## Finding the thickness of a film with (110) faces that gives InAs (zinc blende) the wanted electron affinity

We looked for the thickness of a film with (110) faces at which the electron affinity of InAs (zinc blende) comes to 4.687 eV, give or take 0.040 eV. All runs were done with LDA in VASP. For the structures, we relied on a prior relaxation with PBE. Runs exist for 4.4, 8.8, 13.1 and 17.5 Å and for no other settings.

The first run, at 17.5 Å, gives 4.810 eV. An extreme setting was tried first. The value there is too high. Only one direction is left open. Setting 13.1 Å is run next. It yields 4.674 eV. That is within the tolerance, so the search stops here.